Our aim was to tune the share of Ga replaced by Al until the lattice parameter a of GaAs (zinc blende) came within 0.0010 Å of 5.6770 Å. All runs were done in VASP 6.6.1 with PBEsol. The runs were limited to 0, 25, 50, 75 and 100 %, so no other settings were available to us.

At 100 %, the result is 5.6814 Å. The value from the first run, at the extreme setting, was too high. With only one direction left to go, we moved on to 75 %. This run gave 5.6770 Å. That lies within the tolerance of the target, so no more runs are needed.